The task is to find, among 12 crystals of space group Pm, one with a minimum direct gap of 4.1 eV, within 0.1 eV. Candidates are calculated one by one with HSE06@PBE in GPAW 26.7.0. All structures come from an earlier relaxation with PBE. Already known for all candidates is the mean atomic mass, listed here:

```
candidate    mean atomic mass (u)
HfSi2N4                        42
Zn5Ge3O8                       42
Mg3Zn4CdTe8                    92
HfGe2N4                        54
Si3GeSn2N8                     36
LiAgCO3                        29
MgZn3O4                        36
HfSn2N4                        67
MgGeO2                         32
Y2SiGeO7                       36
Al4Sb2AsP                      57
Al2AsP                         40
```

We rely on a trend seen in crystals of space group Pm. There, the minimum direct gap is mostly smaller when the mean atomic mass is higher. The trend applies only to crystals of space group Pm.

The first candidate is Al4Sb2AsP. Its minimum direct gap comes out at 1.4 eV.

The result is below the target, so we pick a crystal with a lower mean atomic mass. This is MgGeO2, with 32 u. It yields 2.4 eV.

Below target. We move to a lower mean atomic mass and calculate LiAgCO3, at 29 u. This gives 4.1 eV.

This crystal is the one we were looking for. The search ends after three runs.